The task is to find, among 13 crystals with the half-Heusler structure, one whose longitudinal speed of sound is 4.388 km/s within 0.100 km/s. The longitudinal speed of sound comes from PBEsol calculations in Quantum ESPRESSO, run for one candidate at a time. The mean atomic mass is already known for every candidate and is listed below.

| candidate | mean atomic mass (u) |
|---|---|
| BaSrSi | 84.35 |
| LiInGe | 64.80 |
| VCoSi | 45.99 |
| NbTlPt | 164.12 |
| LiInC | 44.59 |
| HfNiGe | 103.27 |
| LiInSi | 49.95 |
| HfPtGe | 148.73 |
| NbRuBi | 134.32 |
| NaSrSb | 77.46 |
| TiCoSb | 76.19 |
| HfPtSi | 133.89 |
| TiIrAs | 105.00 |

The choice follows a trend seen in earlier results for crystals with the half-Heusler structure: those with a higher mean atomic mass mostly have a lower longitudinal speed of sound.

First up is VCoSi. Its longitudinal speed of sound comes out at 7.779 km/s.

The last result lies above the target. Going to a higher mean atomic mass, the choice is NbTlPt with 164.12 u, giving 4.194 km/s.

Drawing a straight line through the last two results gives a mean atomic mass of roughly 157.73 u. The closest remaining match is HfPtGe at 148.73 u, with a result of 4.406 km/s.

The value is acceptably close to 4.388 km/s, which makes this crystal the answer.